My aim in this section is to find the biaxial strain in the (001) plane at which Co2NiRu2Si10 (Cm) attains a mean nearest-neighbour distance of 2.3276 Å, to within 0.0010 Å. The calculations were done with PBEsol, using VASP 6.6.1. Calculations are available only at the following settings: 0, +1, +2 and +3 %.

A first calculation at 0 % yields 2.3121 Å. The search has so far produced a value that is too low. As stretching a crystal usually moves its atoms apart, the setting to try next is +1 %. Its result is 2.3199 Å. Drawing a straight line through the two most recent points, I expect the target at about +2.0 %. The nearest setting I can use is +2 %, giving 2.3272 Å. The result falls within the tolerance, and three runs were enough to reach it.